At which biaxial strain in the (001) plane does the in-plane stress of MgZr2O5 (Cmcm) reach 2.38 GPa, within 0.50 GPa? Calculations with PBEsol in VASP 6.6.1 are used to find out. For this, the options are -1.5, -0.75, +0.75 and +1.5 %, with nothing outside that list.

At -1.5 %, the first result is -5.35 GPa.

The current value is too low. It is known that more stretching needs more tensile stress, so +0.75 % is the sensible next setting. It gives 2.49 GPa. This result is within tolerance, and the search is done.